For Si7Ge3Sn2 (Cm) we seek the strain along [001] under uniaxial stress that brings its density to 3.904 g/cm³, allowing a tolerance of 0.005 g/cm³. The calculations are run with PET-MAD-S 1.6 in UPET. It should be borne in mind that the computations are limited to -1.5, 0, +1.5 and +3 %.

A first calculation at 0 % yields 3.939 g/cm³.
As the current value is too high and stretching a crystal usually lowers its density, the search moves to +3 %. This gives 3.866 g/cm³.
Drawing a straight line through the two most recent results, we expect the target near +1.4 %. We therefore run at +1.5 %, the closest setting to hand, and obtain 3.902 g/cm³.
This lies within the tolerance, so we are finished after three runs.